Which of 9 films with (100) faces that contain oxygen has an ionisation energy of 6.10 eV, within 0.10 eV? The ionisation energy is computed one candidate at a time with LAK in VASP 6.6.1. Relaxation was done separately, with PBEsol. Earlier calculations give the band gap of each candidate:

```
candidate	crystal structure	film	band gap (eV)
NaNO2(100)	Imm2	3.5 Å	3.37
SiO2(100)	rutile	12.6 Å	5.62
Hf2SeO3(100)	–	10 Å, Se at the surface	1.30
TiO2(100)	P4_2/mnm	13.8 Å	2.74
HfO2(100)	P4_2/nmc	5.3 Å	2.94
Mg5ZnO6(100)	–	13 Å, Mg at the surface	3.76
Mg3ZnSn2O6(100)	–	13 Å, Sn at the surface	2.08
Al3InO6(100)	–	12 Å, In at the surface	3.90
MgZnGe3O8(100)	–	10 Å, Zn at the surface	3.89
```

The choice uses a trend from earlier results for films with (100) faces that contain oxygen: where the band gap is larger, the ionisation energy is mostly higher too.

1. I started with Mg3ZnSn2O6(100). Its ionisation energy comes out as 5.14 eV.
2. As the value fell short of the target, HfO2(100), whose band gap is larger at 2.94 eV, was calculated next and gave 4.94 eV.
3. The result of HfO2(100) moved away from the target, so the band gap is only part of the picture. As the value fell short of the target, Al3InO6(100), whose band gap is larger at 3.90 eV, was calculated next and gave 6.82 eV.
4. A linear estimate from the last two points gives a band gap of about 3.53 eV. NaNO2(100) (3.37 eV) is nearest and gives 6.14 eV.

So this one matches 6.10 eV, and the search ends here.